# Mean nearest-neighbour distance of NaCl (rock salt) as a function of share of Cl replaced by F

Exercise: at which share of Cl replaced by F does the mean nearest-neighbour distance of NaCl (rock salt) reach 2.33 Å, within 0.02 Å? We answer this with PBEsol calculations in Quantum ESPRESSO. Consider only 0, 25, 50, 75 and 100 %, since runs at any other setting are not possible here.

We begin at 50 % and obtain 2.61 Å. Too high. To learn which way to move, a second run follows at 25 %, giving 2.72 Å. Since the step increased the distance to the target, the next setting is 75 %, on the opposite side. It yields 2.50 Å. The last step went the right way but not far enough. The next run is at 100 %, further on, and gives 2.32 Å. This meets the target of 2.33 Å within the tolerance. The search ends after four runs. Interpolated between the runs, the setting for exactly 2.33 Å is about 98.6 %.